A target volume per atom of 12.31 Å³ for Na2TaNbO6 (R3), within 0.01 Å³, is approached by varying the strain along [0001] under uniaxial stress, with each run computed using PBE in ABINIT 10.8.3. Runs could be performed at -0.75, 0, +0.75 and +1.5 % only.

The search is started at -0.75 %, where 12.23 Å³ is obtained. The current value was too low. Given that stretching a crystal usually gives it more volume, a run at +0.75 % was carried out, and 12.33 Å³ was found.

Since the target lies between the results at -0.75 % and +0.75 %, a run at 0 % is performed next, yielding 12.28 Å³. No setting meets the tolerance. The neighbouring settings 0 % and +0.75 % give results either side of the target of 12.31 Å³, but neither lies close enough. The nearer is +0.75 %, with 12.33 Å³, and a straight line between the two results reaches 12.31 Å³ at about +0.45 %.